The band gap of 11 crystals of 5 elements is to be calculated with PBE in GPAW 26.7.0, one candidate at a time, until one meets 1.619 eV within 0.100 eV.

Values of the volume per atom from earlier calculations are available for all candidates and appear in the table that follows.

```
candidate             volume per atom (Å³)
Al3In3Bi3As2P (Cm)                  30.619
Al3In3Bi3AsP2 (Cm)                  30.055
TaCuAg2Te2S2 (Cmm2)                 28.413
Ta4NbVC2N4 (P3m1)                   10.795
SrLaTlWO6 (F-43m)                   16.096
Ba2ZrHfSO5 (Imma)                   16.738
Ba3SrTaNbO9 (P3m1)                  16.073
InGeSnSb3Te8 (Pm)                   31.297
Ba3ZrHfSnO9 (Amm2)                  14.850
MgZn3Sn2Se3S3 (P31m)                26.000
Ag2As2Te2SeS3 (Cm)                  28.932
```

Among crystals of 5 elements, a larger volume per atom has mostly gone with a smaller band gap in earlier results, which helped direct the search.

The search starts with Ag2As2Te2SeS3, for which the band gap is 0.000 eV. To raise the result, we choose a crystal with a smaller volume per atom, Ba2ZrHfSO5 at 16.738 Å³, which gives 2.484 eV. This is too high, so a crystal with a larger volume per atom comes next: MgZn3Sn2Se3S3, whose volume per atom is 26.000 Å³. It gives 0.671 eV. After three runs, no untried candidate remains with a volume per atom between 16.738 Å³ and 26.000 Å³, which is the interval where the results and the guiding rule place the wanted crystal. Of the crystals computed, Ba2ZrHfSO5 came closest, with 2.484 eV.